**Searching crystals that contain scandium for a set effective electron mass**

We searched 14 crystals that contain scandium for an effective electron mass of 0.96 mₑ within 0.03 mₑ, running r2SCAN in GPAW 26.7.0 on one candidate at a time. Earlier calculations had given the band gap for every candidate, as listed below.

| candidate | structure | band gap (eV) |
|---|---|---|
| Sc2TiPbO6 | R32 | 1.726 |
| ScInCu2O4 | P2/m | 1.646 |
| RbScZnN2 | P-4m2 | 1.119 |
| YScO3 | P3m1 | 4.129 |
| Y3Sc2AlN6 | Cm | 0.729 |
| ScAl2InN4 | P4mm | 1.007 |
| Sr2ScBiO6 | R-3 | 2.863 |
| YSc4In3N8 | Pm | 1.373 |
| LiScRhSb | F-43m | 0.978 |
| YScIn2N4 | P4mm | 1.012 |
| ScAlGaN3 | P3m1 | 1.790 |
| Sc3InO6 | Pm | 3.323 |
| ScAl2GaN4 | P-42m | 3.498 |
| YScInN3 | Imm2 | 1.621 |

Among crystals that contain scandium, earlier results had shown that the effective electron mass was mostly larger where the band gap was larger. We used this to pick candidates.

1. For the first candidate, YScInN3, the effective electron mass came out as 0.43 mₑ.
2. The result was below the target, so Sr2ScBiO6 came next, at a larger band gap of 2.863 eV. It gave 0.62 mₑ.
3. The value fell short of the target, so we moved to a larger band gap and took ScAl2GaN4 (3.498 eV), which gave 0.31 mₑ.
4. ScAl2GaN4 did not follow the rule of thumb, and its result moved away from the target. The band gap was clearly not all that mattered, and we kept going. Since the result was too low, we chose YScO3, with a larger band gap of 4.129 eV. It gave 0.96 mₑ.

That matched the target of 0.96 mₑ, so the search stopped after four runs.